The aim is to find, among 8 crystals that contain yttrium, a crystal whose formation energy is -1.20 eV/atom, to within 0.05 eV/atom. Candidates are calculated one after the other using HSE06 in the unnamed code.

The volume per atom of each candidate comes from earlier calculations and is collected in the following table.

| candidate | structure | volume per atom (Å³) |
|---|---|---|
| Y3CdN | Pm-3m | 22.46 |
| Y2Cu2SeSO2 | Imma | 15.88 |
| YAlCO | P6_3mc | 13.29 |
| YScO3 | Pnma | 12.20 |
| YSc2Cu3O6 | C2/m | 13.60 |
| YInCO | P6_3mc | 15.54 |
| YGaCO | P6_3mc | 13.60 |
| Y3InO | Pm-3m | 21.65 |

Earlier results for crystals that contain yttrium show that those with a larger volume per atom mostly have a higher formation energy, which helps guide the choice.

A first calculation for YGaCO yields a formation energy of -1.45 eV/atom. That is too low, so the next candidate has a larger volume per atom: YInCO, with 15.54 Å³. It gives -1.22 eV/atom. This crystal is within the tolerance, and the search is complete.